Which of the 11 crystals that contain zinc has a bulk modulus of 85.16 GPa? A result within 5.00 GPa is accepted, and the bulk modulus is obtained for each candidate separately from r2SCAN calculations in the unnamed code. Earlier calculations provide the volume per atom for every candidate, as given in the following table.

| candidate | volume per atom (Å³) |
|---|---|
| ZnNiSn2 (P-3m1) | 19.002 |
| MgZnGe2O6 (R3) | 9.784 |
| Zn3Mo (Cu3Au type) | 13.997 |
| ZnGa2CdCu2S6 (P1) | 19.790 |
| Mg2ZnCd2HgTe6 (C2) | 33.593 |
| Sc2Zn4FeGe2 (I4/mmm) | 16.904 |
| Zn2CdCo6Si3 (Cmmm) | 11.375 |
| ZnWN2 (P6_3/mmc) | 9.828 |
| MgZn3C4N8 (R-3m) | 10.656 |
| ZnO (wurtzite) | 11.809 |
| HfZn3Al2Ga (C2/m) | 17.784 |

For crystals that contain zinc, earlier results indicate that the bulk modulus is mostly lower where the volume per atom is larger. This trend is used in choosing the next candidate.

1. The first candidate is Sc2Zn4FeGe2, and its bulk modulus is found to be 92.43 GPa.
2. A value above the target calls for a crystal with a larger volume per atom. The choice falls on HfZn3Al2Ga (17.784 Å³), which yields 88.50 GPa.

This crystal is therefore the one sought, and the search is ended.